### Finding the thickness of a film with (001) faces that gives Fe (bcc) a chosen mean nearest-neighbour distance

The target is a mean nearest-neighbour distance of 2.511 Å for Fe (bcc), within 0.001 Å, and the variable to adjust is the thickness of a film with (001) faces. Each run was a calculation with EAM in LAMMPS 22 Jul 2025. It should be said that runs could only be carried out at 4.2, 8.5, 12.7 and 17 Å, and no intermediate settings were considered.

The search began with a run at 8.5 Å, giving 2.490 Å. Since this is too low and a single run gives no direction, a second run followed at 17 Å, giving 2.486 Å. Since the last step went the wrong way, a run was made on the other side at 4.2 Å, giving 2.511 Å. This is close enough to 2.511 Å to meet the tolerance, and so the search ended.

A summary of each run, in the sequence in which they were made, is given in the table below.

| thickness (Å) | mean nearest-neighbour distance (Å) |
|---|---|
| 8.5 | 2.490 |
| 17 | 2.486 |
| 4.2 | 2.511 |